Using VASP 6.6.1 with LAK, runs for InAs (zinc blende) at different values of strain along [001] under uniaxial stress are made until the transverse strain comes within 0.080 % of -0.429 %. Runs can be done at -2.4, -1.2, +1.2 and +2.4 % only.

The search starts at +2.4 %, which gives -0.760 %.

Result too low at this point. It is known that a crystal that is stretched in one direction usually shrinks across it. Following that, -1.2 % was tried and gave 0.376 %.

Drawing a straight line through the two latest results puts the target at about +1.4 %, so +1.2 % is used as the nearest available setting. Result: -0.375 %.

Close enough to -0.429 %. Done after three runs.